**Ni4Si3Ge (Pm): biaxial strain in the (001) plane required for a specified density**

The density of Ni4Si3Ge (Pm) depends on the biaxial strain in the (001) plane, and PBE runs in CP2K are used to find where it reaches 6.24 g/cm³, within 0.01 g/cm³. The workflow accepts -1.5, 0, +1.5 and +3 % as settings and no others.

The initial run is made at 0 % and gives 6.43 g/cm³. The current value is too high. Since stretching a crystal usually lowers its density, the next run uses +1.5 %, which gives 6.33 g/cm³. Drawing a straight line through the last two results puts the target near +2.9 %. The next run uses +3 % and gives 6.24 g/cm³. This value is close enough to the target, and the search stops here.